# The pressure at which MoSi2 (I4/mmm) reaches a target density

We want to find the pressure at which the density of MoSi2 (I4/mmm) reaches 6.477 g/cm³, within 0.020 g/cm³. We answer this with calculations using r2SCAN in the unnamed plane-wave code. The runs are limited to 0, 3, 6, 9 and 12 GPa.

At 0 GPa, the first run gives 6.303 g/cm³.

It is known that pressure raises the density. The current value is too low, so the next setting was 6 GPa. This run gave 6.469 g/cm³. This result is within the tolerance. The search took two runs in total.